# Share of Sb replaced by P needed to reach a target mean nearest-neighbour distance for InAlSb2 (R3m)

For InAlSb2 (R3m), runs with LDA in VASP search for the share of Sb replaced by P that brings the mean nearest-neighbour distance to 2.392 Å, within 0.009 Å. Runs are possible only at 0, 16.7, 50, 83.3 and 100 %.

At 16.7 %, the first run gives 2.571 Å.

That is too high, and one run does not show which way to go, so a second run follows at 83.3 %. It gives 2.416 Å.

Drawing a straight line through the last two points puts the target near 94 %, so 100 % comes next and gives 2.394 Å.

This falls within the tolerance, so the search for 2.392 Å ends with three runs.